For SiGe3O8 (Pmmm), we need the share of Ge replaced by Sn at which its lattice parameter a comes to 2.852 Å within 0.010 Å. We find it with rigid-ion Morse runs in LAMMPS. Only the settings 0, 33.3, 66.7 and 100 % are available for runs.

The first run, at 66.7 %, gives 3.019 Å.

The value is above the target. With only one point, the direction is unclear, so we try 100 % and get 3.080 Å.

That step went the wrong way, so the next run is at 0 %, on the other side. It gives 2.850 Å.

With 2.850 Å at 0 %, the target of 2.852 Å is met after three runs.